Mean nearest-neighbour distance of LaN (rock salt) as a function of share of La replaced by Y

Calculations with MS-B86bl in VASP were used to find the share of La replaced by Y that brings the mean nearest-neighbour distance of LaN (rock salt) to 2.605 Å within 0.010 Å. Within this data set, the setting takes the values 0, 25, 50, 75 and 100 % only.

The initial calculation at 100 % yields 2.455 Å. An end setting was used first and its value is too low. Only one side is left to search, and 75 % comes next, with 2.512 Å.

The last two results, connected by a straight line, meet the target at about 34 %. At 25 %, the closest available setting, the result is 2.608 Å. With this result inside the tolerance, the search is complete. It required three runs.

Table of all runs, in order of execution:

| share replaced (%) | mean nearest-neighbour distance (Å) |
|---|---|
| 100 | 2.455 |
| 75 | 2.512 |
| 25 | 2.608 |